The density of CaSe (rock salt) should come to 4.34 g/cm³, within 0.03 g/cm³. The share of Se replaced by Te that achieves this is sought with PBEsol in GPAW. Runs are possible only at 0, 25, 50, 75 and 100 %.

A first calculation at 25 % returns 4.05 g/cm³.
The value falls short of the target. To find the direction, a second run is made at 0 %. Result: 3.90 g/cm³.
From the last two runs, a linear estimate gives roughly 73 %. 75 % is the nearest setting on offer, and it yields 4.33 g/cm³.
That is within the tolerance of the target, so the search ends.